Selecting a crystal by lattice parameter a from crystals with the Heusler structure

To find which of 14 crystals with the Heusler structure has a lattice parameter a of 6.2946 Å within 0.0500 Å, I calculated the candidates one by one using SIESTA 5.4.2 at the vdW-DF-C09 level. Below, each candidate is listed with its mean atomic mass, which is already known.

```
candidate  mean atomic mass (u)
LaInAg2                   117.4
InNi2Sn                    87.7
LuInAu2                   170.9
TiInNi2                    70.0
TiGaNi2                    58.7
ZrCo2Sn                    82.0
MnAlCu2                    52.3
TiAlNi2                    48.1
V2RuRe                     97.3
TiNi2Sn                    71.0
TiCo2Sn                    71.1
Cs2HgTe                   148.5
LuMnRh2                   108.9
YInAu2                    149.4
```

For crystals with the Heusler structure, earlier results indicate that the lattice parameter a is mostly larger where the mean atomic mass is higher. I chose the candidates accordingly.

A first calculation for TiNi2Sn gave 6.0611 Å. As the result was below the target, the next candidate needed a higher mean atomic mass. ZrCo2Sn, with 82.0 u, gave 6.2209 Å. From the last two results, a linear estimate pointed to a mean atomic mass of about 87.1 u. Among the remaining candidates, InNi2Sn was closest, with 87.7 u, and its result was 6.2681 Å. That places the crystal within the tolerance, and the search among the candidates ended there.